Sought: the number of layers at which SnS2 (CdI2 type) has a minimum direct gap of 2.063 eV, within 0.005 eV. Calculations with r2SCAN+rVV10 in VASP. Geometries come from a relaxation with PBE+D3(BJ). Runs are possible only at 1, 2, 3 and 4 layers.

Run 1 at 4 layers: 2.012 eV. The first run used the extreme setting, and its value was too low, so only settings on one side remain. Next is 3 layers, giving 2.050 eV. Still short of the target after a step the right way. At 2 layers, further on, the result is 2.062 eV. That matches 2.063 eV within tolerance, and the search stops here, after three runs.